## Search over pressure for a target lattice parameter a in GaInAs2 (P-4m2)

At what pressure does the lattice parameter a of GaInAs2 (P-4m2) come to 4.059 Å, within 0.005 Å? To answer this, we carried out LDA calculations with CP2K 2026.2. The setting can take only the values 0, 1.5, 3, 4.5 and 6 GPa, and no other values were available for the calculations.

A first run at 6 GPa gives 4.012 Å. Our value is too low. We know that pressure usually shortens the lattice parameters, so the next setting to try is 3 GPa, and it yields 4.060 Å. This is within the tolerance, so the search is complete.